Question: at which strain along [110] under uniaxial stress does the density of Ta2Al (P4_2/mnm) reach 12.552 g/cm³, within 0.005 g/cm³? We answer this with MACE-MPA-0 calculations in MACE 0.3.16. Only the settings -1, -0.5, 0, +0.5 and +1 % are available for runs.

Run 1 is at 0 % and gives 12.540 g/cm³. The last result is too low. The relevant physics is that stretching a crystal usually lowers its density. -1 % lies on the side this suggests. Its result is 12.591 g/cm³.

The target lies between the results at -1 % and 0 %. So the next run is at -0.5 %, between them. It gives 12.566 g/cm³. The search ends without a match. The target, 12.552 g/cm³, falls between the results for the neighbouring settings -0.5 % and 0 %. Both miss it by more than the tolerance. 0 % comes closest, at 12.540 g/cm³. Interpolating linearly gives about -0.23 %.